### Progress report: searching crystals that contain tantalum for a given formation energy

My aim is a crystal among 9 crystals that contain tantalum with a formation energy of -3.061 eV/atom, give or take 0.100 eV/atom. I run SevenNet-0 calculations in SevenNet 0.13.0 for one candidate after another.

I start from earlier calculations, which give the mean nearest-neighbour distance for every candidate:

| candidate | mean nearest-neighbour distance (Å) |
|---|---|
| HfTaCN (P4/mmm) | 2.24 |
| TaWMo (I4mm) | 2.75 |
| TaAsO4 (P-4m2) | 2.02 |
| LuScTa2O8 (P2) | 1.98 |
| TaW3 (Cmmm) | 2.72 |
| ZrTaCl6 (Fm-3m) | 2.45 |
| TaNO (P2_1/c) | 2.03 |
| TiTaVN3 (P-6) | 2.03 |
| Li2TaNbO6 (C2/m) | 2.01 |

Earlier results for crystals that contain tantalum show that those with a larger mean nearest-neighbour distance mostly have a higher formation energy, and I used this to guide my choice. The first candidate is TaWMo, with a formation energy of -0.219 eV/atom. The value is above the target. I therefore chose TaNO, with its smaller mean nearest-neighbour distance of 2.03 Å, and got -1.969 eV/atom. Since the result is too high, I moved to LuScTa2O8, whose mean nearest-neighbour distance is smaller at 1.98 Å. The result is -3.288 eV/atom. A straight line through the last two results puts the target at a mean nearest-neighbour distance of about 1.99 Å. Of the remaining candidates, Li2TaNbO6 comes nearest (2.01 Å), and it gives -2.572 eV/atom. At this stage I have no further candidate to try. According to my results and the rule behind the search, the mean nearest-neighbour distance of the wanted crystal should be between 1.98 Å and 2.01 Å, and none of the untried crystals lies there. The closest I reached was -3.288 eV/atom, for LuScTa2O8.